Our target is a cohesive energy of 4.133 eV/atom for BP (wurtzite), within 0.060 eV/atom. We vary the share of P replaced by Sb and calculate each setting with AFQMC in the unnamed plane-wave code. Before these calculations, r2SCAN relaxes all crystal structures. We restrict the search to 0, 16.7, 66.7 and 100 %, since the setup allows runs at these settings only.

Our first run uses 16.7 % and returns 5.027 eV/atom.

Since the value is too high and one point gives no direction, we make a second run at 66.7 %. It yields 4.468 eV/atom.

The last two runs define a straight line that meets the target at roughly 97 %. We take 100 %, the nearest available setting, and obtain 4.146 eV/atom.

This is within the tolerance, so the search ends.